The target is a lattice parameter a of 6.1577 Å, within 0.0400 Å, among 10 crystals with the half-Heusler structure. Calculations with PET-OMat-S in UPET were done for one candidate at a time.

The following table lists the known mean atomic mass of each candidate.

| candidate | mean atomic mass (u) |
|---|---|
| GaCuSi | 53.8 |
| ZnHF | 28.5 |
| CoSiGe | 53.2 |
| HfTiSi | 84.8 |
| CaCuBi | 104.2 |
| ZnCuP | 53.3 |
| ZrNF | 41.4 |
| HfNiSi | 88.4 |
| TaCoSn | 119.5 |
| VNiSi | 45.9 |

Among crystals with the half-Heusler structure, previous results show that the lattice parameter a is mostly larger where the mean atomic mass is higher, so the choice was guided by the mean atomic mass.

The calculation for ZnHF, the first candidate, gives 4.9747 Å.

As this is too low, a crystal with a higher mean atomic mass was needed, and CaCuBi, at 104.2 u, gives 6.7035 Å.

A linear estimate based on the last two results suggests a mean atomic mass of about 80.3 u. Of the remaining crystals, HfTiSi (84.8 u) lies nearest to this, and its result is 6.2871 Å.

The value is above the target, so the next candidate has a lower mean atomic mass. This is GaCuSi (53.8 u), which gives 5.7929 Å.

The search therefore ended without a match. On the basis of the results so far and the rule guiding the search, the crystal being sought should have a mean atomic mass between 53.8 u and 84.8 u, yet none of the untried candidates falls within that range. The closest result was that of HfTiSi, at 6.2871 Å.